Search over biaxial strain in the (001) plane for Ge (diamond). Target bulk modulus: 68 GPa ± 1 GPa. Method PBEsol, program Quantum ESPRESSO 7.5. The grid of settings is fixed at -3.6, -2.4, -1.2 and 0 %, so every run has to use one of these.

Starting at −1.2 %: 73 GPa. Above target. One run does not show which way to go, so −3.6 % is tried next: 84 GPa.

Drawing a line through the last two results gives about −0.1 %. At 0 % the result is 68 GPa. That meets the target of 68 GPa within tolerance. Search closed after three runs.